Biaxial strain in the (010) plane needed for a given in-plane stress in Lu2TaNbO8 (P2)

For Lu2TaNbO8 (P2), the aim is to locate the biaxial strain in the (010) plane at which the in-plane stress equals -4.094 GPa within 0.700 GPa. The runs below were done with PBE in the unnamed plane-wave code. For this question the available runs cover -2.4, -1.2, +1.2 and +2.4 % only.

At -2.4 %, the starting point, the calculation yields -8.081 GPa.

So far the result is too low. It is known that more stretching needs more tensile stress, so -1.2 % is the natural next step, and it gives -3.980 GPa.

The value is close enough to the target of -4.094 GPa, which ends the search after two runs.